## Band gap of Ti2SnPbO6 (P4/mmm) as a function of pressure

At which pressure does the band gap of Ti2SnPbO6 (P4/mmm) reach 2.131 eV, within 0.008 eV? HSE06 calculations in VASP answer this. Structures used here come from an earlier relaxation with PBE. The entries for this crystal cover 0, 3, 6 and 12 GPa and no other settings.

At 0 GPa, the starting point, the result is 2.296 eV.

Because the first run, at the end of the range, gave too high a value, all remaining candidates lie on one side. The next is 6 GPa, with a result of 2.224 eV.

A linear estimate through the last two points gives about 13.8 GPa, so the next run is at 12 GPa. It yields 2.128 eV.

This value is close enough to 2.131 eV, so no further runs are needed. Total: three runs.